The task was to find the biaxial strain in the (0001) plane that brought the volume per atom of MgZn3S4 (P3m1) to 19.93 Å³, within 0.04 Å³. Each run was an r2SCAN+D3(BJ) calculation done in the unnamed plane-wave code. We restricted ourselves to -1.5, -0.75, 0, +0.75 and +1.5 %, because no calculations could be carried out at any other setting.

At 0 %, the first calculation gave 20.01 Å³. At this point the value was too high. We knew that stretching a crystal usually gives it more volume, so we chose -1.5 % as the next setting, on the side that this pointed to. It gave 19.61 Å³.

The target lay between the results at -1.5 % and 0 %, so we tried -0.75 %, which lies between them. It gave 19.81 Å³. The results for -0.75 % and 0 % lay on either side of the target of 19.93 Å³, but each was outside the tolerance. Because -0.75 % and 0 % were adjacent settings, the search stopped here. The nearest result came from 0 %, at 20.01 Å³. Interpolating linearly, we found that the target would be met at about -0.30 %.